Using CP2K 2026.2 with LDA, the effective electron mass is calculated for one candidate at a time, to find which of 12 crystals of space group Cm that contain oxygen has a value of 0.933 mₑ, within 0.050 mₑ. Before these calculations, the crystal structures were relaxed with PBEsol, which is another method. The band gap of each candidate is already known from earlier calculations and is listed in the table below.

```
candidate	band gap (eV)
Sc2SiGeO7	4.36
MgZn3Cd2O6	0.37
GaInO3	1.10
MgZn6CdO8	0.71
LaP3O8	4.31
ScZn2Al3O8	2.49
Zn3SnO4	0.75
ScGaO3	2.76
LaSb3O8	1.31
In2SiGeO7	2.33
Mg3In2GeO8	1.71
AlGa2InO6	2.20
```

Earlier results for crystals of space group Cm that contain oxygen show that those with a larger band gap mostly also have a larger effective electron mass. This was used to guide the choice of candidates.

The first calculation is for LaSb3O8 and gives 1.483 mₑ. The result lies above the target, so MgZn3Cd2O6 is tried next, as its band gap is smaller (0.37 eV). It gives 0.103 mₑ. A straight line through the two latest results points to a band gap near 0.94 eV. The remaining candidate closest to this is GaInO3 (1.10 eV). The calculation yields 0.174 mₑ. Since no untried candidate has a band gap between 1.10 eV and 1.31 eV, which is where the results and the search rule place the wanted crystal, the search ends without a result. LaSb3O8 came closest, with 1.483 mₑ.